Among 13 crystals of space group I4mm that contain silicon, one with a Debye temperature of 333.1 K within 10.0 K is sought. PET-OMAD-S calculations in UPET 0.3.1, one candidate at a time. From previous calculations, the candidates have the following mean nearest-neighbour distances:

```
candidate      mean nearest-neighbour distance (Å)
CaIrSi3                                      2.493
PdPt3SiGe3                                   2.497
MoSiGe                                       2.618
Zr2Hf2Si4Se3S                                2.640
Zr2Hf2Si4SeS3                                2.598
ZrHf3Si4Se2S2                                2.620
ZrIrSi3                                      2.428
LaIrSi3                                      2.519
Pd2Pt2SiGe3                                  2.497
WSiGe                                        2.624
VSiGe                                        2.566
Zr3HfSi4Se2S2                                2.625
Zr4Ag4Si3Ge5                                 2.702
```

In earlier results for crystals of space group I4mm that contain silicon, mean nearest-neighbour distances and Debye temperatures mostly rise together: a larger mean nearest-neighbour distance usually means a higher Debye temperature. This guides the choice.

VSiGe first. Its Debye temperature comes out as 592.5 K. The value is above the target, so the next candidate has a smaller mean nearest-neighbour distance. This is ZrIrSi3 (2.428 Å), which gives 312.4 K. Since the target is undershot, the next candidate is CaIrSi3, whose mean nearest-neighbour distance is larger at 2.493 Å, and it returns 313.9 K. Since the result falls short, the next pick has a larger mean nearest-neighbour distance: PdPt3SiGe3 at 2.497 Å, yielding 259.7 K. Against the rule of thumb, the result for PdPt3SiGe3 moved away from the target. Mean nearest-neighbour distance alone does not decide it. Search continues. Since the result falls short, the next pick has a larger mean nearest-neighbour distance: LaIrSi3 at 2.519 Å, yielding 336.2 K. Match found after five runs: this crystal meets 333.1 K within tolerance.